Let's find, for CoIrRu (P3m1), the biaxial strain in the (0001) plane at which the volume per atom is 12.469 Å³, allowing 0.020 Å³ either way. The calculations are done with PBEsol in VASP. The runs available to us cover -2.25, -1.5, -0.75 and 0 %, and nothing in between.

At 0 %, the first calculation comes out at 12.753 Å³. Here is the reasoning. The value is too high, and stretching a crystal usually gives it more volume. Following that, we pick -0.75 % and get 12.606 Å³.

From a linear estimate based on the last two runs, the target should be near -1.45 %, so the next run is at -1.5 %, the nearest available, giving 12.460 Å³. That is within the tolerance, so we stop.